The aim is to find the biaxial strain in the (010) plane at which the density of PtIrSi2 (P2_1/m) reaches 12.16 g/cm³, within 0.02 g/cm³. Calculations with MACE-MPA-0 in MACE 0.3.16 are used to answer this. Only the settings -1, 0, +1 and +2 % were available for the runs.

A first calculation at 0 % returns 12.38 g/cm³.

At this point the result is too high. It is known that stretching a crystal usually lowers its density. This points the search toward +2 %, where the value is 12.17 g/cm³. This meets the target of 12.16 g/cm³ within the tolerance, so the search stops after two runs.